In this exercise, the pressure is varied until the lattice parameter c of TaSbO5 (I4mm) lies within 0.07 Å of 7.85 Å. The lattice parameter c is calculated with PBEsol in VASP. Keep in mind that calculations are possible at 0, 5, 10 and 20 GPa only.

The first run, at 0 GPa, gives 9.26 Å. So far the result is too high, and it is known that pressure usually shortens the lattice parameters. The search therefore continues with 10 GPa and obtains 8.66 Å. From a linear estimate based on the last two runs, the target lies near 23.5 GPa. The closest setting we can use is 20 GPa, giving 7.85 Å. Since this is within the tolerance, no further runs are needed. In total the search took three runs.